Search among crystals of two elements for a target elastic constant C12

The aim is to find, among 10 crystals of two elements, one with an elastic constant C12 of 115.1 GPa ± 4.0 GPa. Candidates are calculated one by one with PBE in VASP. Earlier calculations give the volume per atom for each candidate. These values are listed below.

| candidate | structure | volume per atom (Å³) |
|---|---|---|
| SrO | rock salt | 17.63 |
| SnSe2 | Fd-3m | 28.18 |
| Si7Pb | I-42m | 22.43 |
| FeCo3 | Cu3Au type | 11.11 |
| In2O3 | R-3c | 13.28 |
| SiSn | wurtzite | 27.90 |
| FeO | R-3m | 9.72 |
| CoPt | P4/mmm | 13.49 |
| SnC | zinc blende | 16.46 |
| InN | rock salt | 13.05 |

Earlier results for crystals of two elements show that those with a larger volume per atom mostly have a lower elastic constant C12. This guides the choice.

The search begins with CoPt. The calculated elastic constant C12 is 96.9 GPa.

This is too low. A crystal with a smaller volume per atom is next: FeCo3, with 11.11 Å³. It gives 170.4 GPa.

Linear estimate: a volume per atom of about 12.90 Å³. Nearest candidate left: InN, with 13.05 Å³. Result: 113.1 GPa.

This crystal matches the target. No further candidates are needed.